Using PBE in VASP 6.6.1, candidates from 11 crystals that contain aluminium are calculated one after another until one has a mean nearest-neighbour distance of 2.38 Å, within 0.03 Å.

Already available for all candidates is the mean atomic mass:

| candidate | mean atomic mass (u) |
|---|---|
| Al3Ga2Sb4As (Imm2) | 78.24 |
| Al3InAs3N (Pmm2) | 54.32 |
| CsLaAl2As2 (Pm) | 79.27 |
| AlGa5In2As8 (Cm) | 75.29 |
| AlGa2InSb4 (P1) | 96.04 |
| YAl4GaN6 (P3m1) | 29.22 |
| YScAl2N4 (Cmmm) | 30.48 |
| Al3InSb2As2 (Cmm2) | 73.64 |
| MgAl2O4 (Pnma) | 20.32 |
| AlNiAgRu (F-43m) | 73.65 |
| Al3AsP2 (P3m1) | 36.30 |

Guide for crystals that contain aluminium, from earlier results: a higher mean atomic mass mostly comes with a larger mean nearest-neighbour distance.

The search starts with AlGa2InSb4, which gives 2.71 Å. The result exceeds the target, so the search moves to a lower mean atomic mass: Al3InSb2As2 (73.64 u) yields 2.59 Å. On a straight line through the last two points, the target lies near a mean atomic mass of 34.44 u. Al3AsP2 (36.30 u) is nearest and yields 2.40 Å. The match to 2.38 Å identifies this crystal as the one sought. Three runs were made in all.